Question: at what pressure is the mean nearest-neighbour distance of Sc12MnCoTe4 (P-62m) equal to 2.7591 Å, within 0.0030 Å? Method: PBEsol calculations with VASP 6.6.1. Only the settings 0, 2, 4, 6 and 8 GPa are available for runs.

A first run at 0 GPa gives 2.7957 Å.

The value is too high. Since pressure usually brings the atoms closer together, the next setting to try is 4 GPa, which gives 2.7609 Å.

That is close enough to the target of 2.7591 Å, and we are done after two runs.